Using MEAM in LAMMPS, I look for the strain along [110] under uniaxial stress at which the uniaxial stress of Si7C (P-4m2) equals 1.753 GPa, within 0.400 GPa. I can only run the calculations at -3, -1.5, +1.5 and +3 %, so the answer must be picked from these settings.

The first calculation is at +3 %. It gives 4.048 GPa.
With the value too high, I look at what we know: more stretching needs more tensile stress. This points me to -1.5 %, and that run gives -1.955 GPa.
I fit a straight line to the last two runs and read off about +1.3 %. The run at +1.5 %, the nearest available setting, gives 2.013 GPa.
That is close enough to 1.753 GPa, and the search ends.